We sought the pressure at which the minimum direct gap of KTaS3 (R3m) reaches 2.71 eV within 0.03 eV, using PBE0 calculations in PySCF. These calculations were performed on structures relaxed earlier with r2SCAN. Calculations are available only at the following settings: 0, 2, 4, 6 and 8 GPa.

The search started at 0 GPa with a result of 3.18 eV.

Since the initial calculation was performed at the extreme setting and already exceeded the target, the search could continue in one direction only. The setting 2 GPa was examined next and yielded 2.99 eV.

The previous change moved the value toward the target without reaching it. Proceeding further, to 6 GPa, yields 2.72 eV.

This agrees with the target of 2.71 eV within the tolerance, and the search ends after three runs.

The complete set of runs is given in the following table, ordered as they were performed.

\begin{tabular}{lr}
\hline
pressure (GPa) & minimum direct gap (eV) \\
\hline
0 & 3.18 \\
2 & 2.99 \\
6 & 2.72 \\
\hline
\end{tabular}